We want the mean nearest-neighbour distance of InI (Cmcm) to be 3.1557 Å, within 0.0040 Å. The question is which pressure gives this. Calculations with PBEsol in VASP answer it. Calculations are available only at 0, 1, 2, 3 and 4 GPa.

The first run is at 0 GPa. It gives 3.2064 Å.

The value so far is too high. We know that pressure usually brings the atoms closer together. So the next setting is 2 GPa, on the side this points to. It gives 3.1581 Å. That is within the tolerance, and no further run is needed.